The biaxial strain in the (0001) plane at which the volume per atom of TaMn2 (P6_3/mmc) reaches 12.560 Å³, within 0.020 Å³, was sought by calculations at the PBEsol level with the unnamed code. Runs are available at -1.6, -0.8, 0, +0.8 and +1.6 % only.

At 0 %, a value of 12.672 Å³ was obtained in the first run. So far the result is too high. It is known that stretching a crystal usually gives it more volume. Accordingly, -0.8 % is chosen as the next setting, and 12.567 Å³ is obtained. The tolerance is met, and the search is concluded with two runs in total.